The question to be answered is which of 14 crystals that contain vanadium has a formation energy of -0.490 eV/atom, within 0.060 eV/atom. The formation energy is calculated for one candidate at a time with PBEsol in Quantum ESPRESSO.

Earlier calculations give the volume per atom of the candidates, which is tabulated below.

| candidate | structure | volume per atom (Å³) |
|---|---|---|
| Ti2TaVSe8 | Cmm2 | 21.62 |
| TaVCN | P31m | 9.87 |
| NbV | P2_1/m | 15.31 |
| TiVSi2 | Pmmm | 13.35 |
| NbVO4 | P-4m2 | 9.81 |
| VTl3Se4 | I-43m | 27.96 |
| NbVS4 | Cmmm | 18.22 |
| Nb4VRuN6 | P3m1 | 10.03 |
| V2S5 | I4/mmm | 28.28 |
| HfTa2V2C5 | Immm | 10.36 |
| V3Sn | Pm-3n | 14.69 |
| VCr3Si4 | R3 | 12.04 |
| V2CuHO6 | R3 | 9.05 |
| Hf2VN3 | I4/mmm | 10.64 |

Among crystals that contain vanadium, a larger volume per atom has mostly been found to go with a higher formation energy. The choice of candidates is guided accordingly.

The first candidate is V2S5, and its formation energy is found to be -0.375 eV/atom.

As the result is too high, VTl3Se4 is taken next, its volume per atom of 27.96 Å³ being smaller. The calculation gives -0.483 eV/atom.

The search is concluded here, as this crystal gives the required value.